At which biaxial strain in the (0001) plane does AlInO3 (P6_3/mmc) reach a minimum direct gap of 2.76 eV, within 0.01 eV? We settle this with PBEsol calculations done in GPAW. Only the settings -1.5, -0.75, 0, +0.75 and +1.5 % are available for runs.

Our first calculation was done at 0 %. It gives 2.61 eV. Too low, and with one run we do not know in which direction to change the setting. The second run, at -1.5 %, gives 2.75 eV. That meets the target of 2.76 eV within the tolerance, which ends the search after two runs.